For Zn3CdSn2O8 (Pm), the goal is an effective hole mass of 1.295 mₑ within 0.007 mₑ, and AM05 calculations in SIESTA are used to find the strain along [001] under uniaxial stress that achieves it. All structures had previously been relaxed with PBEsol, a different method from the one used for the properties. Runs were possible at -3.6, -2.4, -1.2 and 0 % and at no other settings, which limits the question to these points.

Starting at 0 %, the calculation returns 1.218 mₑ.

With the first run at a limit of the range and its value too low, the search could move in one direction only. It turned next to -2.4 %, and the result was 1.296 mₑ. This lies within the tolerance, so the search ends here.